The question addressed here is which of 8 films that contain iron has a net spin moment per atom of 0.905 μB, within 0.050 μB. The net spin moment per atom is calculated with PBE in SIESTA 5.4.2 for one candidate at a time. The crystal structures used in these calculations had previously been relaxed with PBEsol. Previous calculations supply the density of states near the Fermi level of all candidates considered here, which are listed in the following table.

| candidate | crystal structure | film | DOS within 0.2 eV of the Fermi level (states/eV per atom) |
|---|---|---|---|
| Fe3Ni(111) | Cu3Au type | 8.0 Å | 1.1 |
| GaFe3(111) | Cu3Au type | 4.2 Å | 1.1 |
| ZnFeNi2(110) | Pmmm | 8.1 Å | 0.7 |
| Fe2CoPd(110) | P4/mmm | 7.6 Å | 0.8 |
| Fe2C(001) | Pnnm | 7.0 Å | 0.8 |
| Fe2CoNiB2(110) | Fmm2 | 7.1 Å | 0.8 |
| AlFeCo2(010) | – | 8 Å, Al at the surface | 0.9 |
| Fe3Co2Ni(100) | Cmmm | 7.6 Å | 0.9 |

Among films that contain iron, a higher density of states near the Fermi level has mostly gone together with a larger net spin moment per atom in earlier results, which provides a guide for the search.

1. For the first candidate, AlFeCo2(010), the result is 1.247 μB.
2. Since this is too high, a crystal with a lower density of states near the Fermi level is taken next: Fe2CoPd(110), with a density of states near the Fermi level of 0.8 states/eV per atom, which gives 1.985 μB.
3. Contrary to what the rule of thumb suggests, the value for Fe2CoPd(110) lies further from the target, and the density of states near the Fermi level clearly does not account for everything. The search proceeds nonetheless. With the value too high, the next choice is ZnFeNi2(110), which has a lower density of states near the Fermi level of 0.7 states/eV per atom and gives 0.916 μB.

With this result, the crystal in question is identified as the one that was sought, after three runs in total.